For Li2Fe3TeO8 (P6_3mc), the question is which pressure brings the lattice parameter a to 5.8400 Å, within 0.0060 Å. Runs with PBE in VASP settle it. We are restricted to the settings 0, 1.5, 3 and 4.5 GPa, since these are the only ones for which calculations can be run.

A first calculation at 0 GPa yields 5.9560 Å. The value so far is too high. Since pressure usually shortens the lattice parameters, the next setting lies on the side that corrects this, and it is 1.5 GPa. It gives 5.9211 Å.

A linear estimate from the last two runs places the target near 5.0 GPa. We take the nearest available setting, 4.5 GPa, and obtain 5.8376 Å. The result meets the target of 5.8400 Å within the tolerance, which ends the search after three runs.